For SiC (wurtzite), which biaxial strain in the (0001) plane gives an in-plane stress of 9.39 GPa within 0.90 GPa? Calculations with r2SCAN in GPAW 26.7.0 decide. Given: calculations can be carried out at -1.5, -0.75, +0.75 and +1.5 % and at no intermediate or further setting.

At +0.75 %, the first run gives 4.57 GPa. Result so far: too low. Known relation: more stretching needs more tensile stress. Next setting accordingly: +1.5 %. Value: 8.85 GPa. The result lies within the tolerance around the target 9.39 GPa. The search stops after two runs.